Using SevenNet 0.13.0 with SevenNet-l3i5, we calculate the formation energy of 12 crystals of space group P4mm one at a time, until one reaches −2.443 eV/atom within 0.100 eV/atom.

Below, the candidates are listed with their mean atomic mass, which we know beforehand.

| candidate | mean atomic mass (u) |
|---|---|
| Ba2VPN4 | 52 |
| CrInFeCu | 72 |
| Mn2Cu2BiAs | 87 |
| BaCaMn2Bi4 | 140 |
| FeCoPt6 | 161 |
| Sr2Li2SeSF2 | 42 |
| InCuO2 | 53 |
| SrTi2SnO6 | 40 |
| CaNb2PbO6 | 53 |
| CsKHCl | 52 |
| ZrTiMo2N4 | 48 |
| Pd6Si5Ge | 71 |

The choice is guided by what earlier results show for crystals of space group P4mm. Within this group, a higher mean atomic mass mostly comes with a higher formation energy.

We start the search with CsKHCl and obtain −1.049 eV/atom. The result is above the target. We therefore choose a candidate with a lower mean atomic mass, namely SrTi2SnO6 at 40 u, and obtain −2.683 eV/atom. A linear estimate gives a mean atomic mass of about 42 u. Among the remaining candidates, Sr2Li2SeSF2 comes closest at 42 u. It gives −2.501 eV/atom. The result lies within the tolerance, which makes this the crystal sought. No further candidates need to be checked.